The aim is to find, among 11 crystals of space group P-31m that contain oxygen, one with a density of 5.376 g/cm³ (tolerance 0.060 g/cm³). Candidates are calculated one by one using PET-MAD-S 1.6 in UPET.

Known values of mean atomic mass for all candidates:

| candidate | mean atomic mass (u) |
|---|---|
| SrBi2O6 | 66.8 |
| SrRu2O6 | 42.9 |
| BaSb2O6 | 53.0 |
| CaSb2O6 | 42.2 |
| SrSb2O6 | 47.5 |
| PdAs2O6 | 39.1 |
| SrAs2O6 | 37.1 |
| PbSb2O6 | 60.7 |
| Zr10Al6O | 64.1 |
| CaPbSb4O12 | 51.5 |
| PbAs2O6 | 50.3 |

The choice was guided by earlier results for crystals of space group P-31m that contain oxygen: where the mean atomic mass is higher, the density is mostly higher as well.

A first calculation for SrAs2O6 returns 4.933 g/cm³. With the result too low, the next choice is SrRu2O6, which has a higher mean atomic mass (42.9 u). The calculation gives 5.233 g/cm³. Taking the last two results as points on a straight line places the target at a mean atomic mass near 45.7 u. With 47.5 u, SrSb2O6 is the nearest remaining candidate. It gives 5.402 g/cm³. The search ends with this crystal, whose result is within the tolerance.